Here we search for the pressure that gives PdPtTe2 (P-3m1) a lattice parameter a of 4.1719 Å, within 0.0020 Å. Each run is a calculation with PBEsol in VASP. Only the settings 0, 1, 2, 3 and 4 GPa can be used for the runs, so we have to pick from this list.

We start at 0 GPa and get 4.1835 Å. The value so far is too high. Since pressure usually shortens the lattice parameters, the next run uses 2 GPa, and it gives 4.1623 Å. With a straight line through the two latest results, we expect the target near 1.1 GPa. The nearest setting we have is 1 GPa, and there we get 4.1727 Å. This falls within the tolerance, so the search is finished.